Here it is shown how one of 14 crystals that contain sulfur can be found with a maximum zone-centre phonon frequency without LO shift within 10.00 cm⁻¹ of 315.18 cm⁻¹. Each calculation is made with LDA in SIESTA and covers a single candidate. Each candidate has a known mean atomic mass, and these values are listed in the following table.

```
candidate          mean atomic mass (u)
PtSnS4 (P2/m)                     73.67
MgPbS2 (P3m1)                     73.91
MgHgS2 (R-3m)                     72.25
HfSeS (P2_1/m)                    96.51
Hg2SeS (R3m)                     128.05
CdHgSeS (P3m1)                   106.01
Mg4Te2SeS (P-42m)                 57.93
Al2SeS2 (P-3m1)                   39.41
MgZnS2 (R-3m)                     38.45
In2SeS (P3m1)                     85.17
Ga2CS (P3m1)                      45.88
Cd5Se4S (R3m)                     91.00
TiSnS4 (P-3m1)                    49.14
CdPbTeS (R3m)                    119.82
```

In earlier results for crystals that contain sulfur, crystals with a higher mean atomic mass mostly showed a lower maximum zone-centre phonon frequency without LO shift. Candidates are therefore picked with this trend in mind.

1. To begin with, the maximum zone-centre phonon frequency without LO shift of Ga2CS is calculated. It is 641.73 cm⁻¹.
2. This result is too high, so a crystal with a higher mean atomic mass is chosen next: CdPbTeS, whose mean atomic mass is 119.82 u. It gives 189.37 cm⁻¹.
3. If a straight line is drawn through the last two results, the target is expected at a mean atomic mass of about 99.26 u. The closest candidate left is HfSeS (96.51 u), for which 318.86 cm⁻¹ is obtained.

HfSeS meets the target with 318.86 cm⁻¹, after three runs.